## Screening films that contain silicon by surface energy

Calculations with PBE in SIESTA search 13 films that contain silicon for a surface energy of 0.633 J/m², within 0.060 J/m², one candidate at a time. Previous calculations fix the mean nearest-neighbour distance of every candidate. The table below gathers these results.

```
candidate      crystal structure    film  mean nearest-neighbour distance (Å)
NiSi(100)                   Pnma  10.2 Å                                2.298
HgRu2Si(110)              P4/mmm   4.1 Å                                2.583
BaSi(001)                   Cmcm   6.2 Å                                2.899
PtSi(010)                   Pnma   3.6 Å                                2.472
NiPdSi2(010)              Pmn2_1   5.4 Å                                2.367
NiIrSi2(100)              Pmn2_1   5.2 Å                                2.320
Si3N4(0001)               P6_3/m   4.4 Å                                1.690
NiPtSi2(100)              Pmn2_1   5.3 Å                                2.320
SiO2(0001)                P3_121  16.4 Å                                1.625
SnSiO4(100)              P-42_1m   8.9 Å                                1.822
CaSi(001)                   Cmcm   7.7 Å                                2.761
CoNiSiGe(001)               P2_1   9.2 Å                                2.347
Ni2SiGe(010)              P2_1/m   3.4 Å                                2.260
```

The search draws on a trend among films that contain silicon: in earlier results, those with a larger mean nearest-neighbour distance mostly show a lower surface energy.

First in line is NiSi(100), with a calculated surface energy of 2.240 J/m².

To bring the result down, the next candidate is BaSi(001), whose mean nearest-neighbour distance of 2.899 Å is larger. It gives 0.639 J/m².

This matches the target of 0.633 J/m², and the search stops after two runs.